## Finding the biaxial strain in the (001) plane that gives SnO2 (rutile) a chosen band gap

This section follows a search for the biaxial strain in the (001) plane at which the band gap of SnO2 (rutile) equals 1.56 eV within 0.02 eV, using r2SCAN+D3(BJ) in GPAW 26.7.0. The atomic positions and cell shapes had already been relaxed with PBEsol before the present calculations. Runs exist for 0, +1.5, +3 and +4.5 % and for no other settings, so the question has to be answered on this grid.

At 0 %, the starting point, the result is 1.70 eV.

Since the first run, made at the end of the range, gave a value that was too high, every setting that could lower it lies on the same side. We take +3 % next and find 1.44 eV.

A straight line through the last two runs reaches the target at about +1.6 %. The nearest setting available is +1.5 %, which gives 1.56 eV.

This is within the tolerance of the target, so the search ends here.